**Which of the crystals that contain copper reaches the wanted mean nearest-neighbour distance**

Which of 15 crystals that contain copper has a mean nearest-neighbour distance of 2.332 Å, within 0.030 Å? The mean nearest-neighbour distance is calculated with CHGNet 0.3.0+D3(BJ) in the chgnet package, one candidate at a time.

The table below gives the mean atomic mass of each candidate, known in advance.

```
candidate  structure  mean atomic mass (u)
AlCuS2        Pmn2_1                  38.7
ScInCu2O4      P-31m                  43.9
CuI         wurtzite                  95.2
Cu5Ag3O4          Cm                  58.8
AlCuS2            P1                  38.7
CuH4C5SN3       P2_1                  14.4
InCuW2O8          P2                  56.2
CdCu2SnS4      I-42m                  60.8
BaCuSb      P6_3/mmc                 107.5
GaCuSe2        I-42d                  72.8
ScCuW2O8          P2                  50.3
GaCuS2         I-42d                  49.3
CuBr        wurtzite                  71.7
CuInS2         I-42d                  60.6
CuCl        wurtzite                  49.5
```

The search relies on a trend seen in earlier results for crystals that contain copper. Those with a higher mean atomic mass mostly have a larger mean nearest-neighbour distance.

First comes AlCuS2 (P1), with a mean nearest-neighbour distance of 2.229 Å. Too low. The search moves to a higher mean atomic mass and takes GaCuS2 (49.3 u). Its result is 2.269 Å. A straight line through the last two results reaches the target at a mean atomic mass near 66.0 u. Next is CdCu2SnS4, closest at 60.8 u, which gives 2.338 Å. This crystal meets the target, which ends the search after three runs.